Which of 16 crystals that contain selenium has a mean nearest-neighbour distance of 2.530 Å, within 0.030 Å? To answer this, we calculated the mean nearest-neighbour distance of the candidates one at a time, with HISS in the unnamed code. Below, each candidate appears with its mean atomic mass, which was available from the outset.

| candidate | structure | mean atomic mass (u) |
|---|---|---|
| Sn2Pb3Se5 | R-3m | 125 |
| Cu2ZnSnSe4 | I-42m | 78 |
| GaInAg2TeSe3 | P1 | 96 |
| Al2Au2SeS3 | C2 | 78 |
| ZnGaCuSe3 | Cm | 73 |
| GaAgSe2 | I-42d | 84 |
| PdSe2 | Pa-3 | 88 |
| Pb2TeSe | Pmmm | 155 |
| ZnCd3Se4 | P3m1 | 90 |
| PtSe2 | Pa-3 | 118 |
| NiTeSe | P3m1 | 88 |
| MgCuAgSiSe4 | I-4 | 67 |
| TiSe2 | P4_2/mnm | 69 |
| HgCdSe2 | Cm | 118 |
| Ga2Cu2Se3S | C2 | 67 |
| LiGaSe2 | I-42d | 59 |

Since earlier work on crystals that contain selenium found that a higher mean atomic mass usually accompanies a larger mean nearest-neighbour distance, the candidates were chosen with this in mind.

For Ga2Cu2Se3S, the first candidate, the mean nearest-neighbour distance turned out to be 2.337 Å.

As that fell short of the target, PdSe2 followed, a crystal with a higher mean atomic mass (88 u), and it gave 2.422 Å.

Since the value lay below the target, the next candidate was GaInAg2TeSe3, which has a higher mean atomic mass of 96 u, and its calculation returned 2.521 Å.

The search therefore stopped with this crystal as the one being looked for.